At what biaxial strain in the (0001) plane does Al3Pd3PtGe (R3) arrive at a density of 9.683 g/cm³, give or take 0.010 g/cm³? The search below answers this with PET-OMAD-S calculations in UPET. Because runs can only be performed at -0.8, 0, +0.8 and +1.6 %, the question comes down to choosing among these settings.

The first run, at +1.6 %, gives 9.426 g/cm³. So far the result is too low. Physics offers a guide here: stretching a crystal usually lowers its density. Following that hint, the next run uses 0 % and yields 9.597 g/cm³.

A linear estimate from the last two runs points to roughly -0.80 %, so the next run uses the nearest available setting, -0.8 %, and yields 9.681 g/cm³. That is within the tolerance, so the search ends there, after three runs.

Here is the full set of runs, in the order in which they were performed.

\begin{tabular}{lr}
\hline
strain (\%) & density (g/cm³) \\
\hline
1.6 & 9.426 \\
0 & 9.597 \\
-0.8 & 9.681 \\
\hline
\end{tabular}